Screening crystals of space group R3m for a target minimum direct gap

Task: among 8 crystals of space group R3m, locate one whose minimum direct gap lies within 0.1 eV of 0.6 eV. Each candidate gets its own LDA calculation in SIESTA 5.4.2. We take structures that were relaxed beforehand with r2SCAN, not with the method of these calculations.

Each candidate comes with a known mean atomic mass, as follows:

| candidate | mean atomic mass (u) |
|---|---|
| Al4CdAs4Te | 65 |
| Al4CdAs4S | 55 |
| Al4CdAs4Se | 60 |
| Al3GaInP5 | 42 |
| MgHgTe2 | 120 |
| SnPb4TeS4 | 120 |
| HfGe2N4 | 54 |
| Al3In2As2P3 | 55 |

Within crystals of space group R3m, earlier results show that a higher mean atomic mass mostly means a smaller minimum direct gap. The search relies on this rule for these crystals only.

Starting candidate SnPb4TeS4. Result: 0.3 eV. The result lies below the target. Next is Al4CdAs4Se, whose mean atomic mass is lower (60 u), and it yields 1.5 eV. Since the value is too high, we try Al4CdAs4Te, which has a higher mean atomic mass (65 u). Result: 0.6 eV. That matches 0.6 eV, and the search ends with this crystal after three runs.